The question considered here is at which pressure the mean nearest-neighbour distance of SrSnO3 (cubic perovskite) reaches 2.1918 Å, to within 0.0020 Å. It is answered by calculations with r2SCAN in VASP. Calculations can be performed only at the following settings: 0, 2.5, 5 and 10 GPa.

The first run, at 0 GPa, gives 2.2019 Å. The next run uses 5 GPa and gives 2.1814 Å. This setting was chosen because the value so far was too high, and pressure usually brings the atoms closer together. According to a straight line through the last two points, the target lies at about 2.5 GPa. Of the available settings, 2.5 GPa is nearest. It yields 2.1913 Å. This value lies within the tolerance, so no further runs are needed.